**Protocol: the biaxial strain in the (110) plane needed for a target mean nearest-neighbour distance of BaTe (rock salt)**

Aim: the biaxial strain in the (110) plane that brings the mean nearest-neighbour distance of BaTe (rock salt) to 3.3694 Å, within 0.0040 Å. Method: LDA in VASP. I can run the calculations only at the following settings: -2, -1, 0, +1 and +2 %.

My first calculation is at 0 %, with a result of 3.4374 Å. The last run left the value too high. Given that stretching a crystal usually moves its atoms apart, the next setting should be −2 %. With it I get 3.3688 Å. The result lies within the tolerance. I end the search after two runs.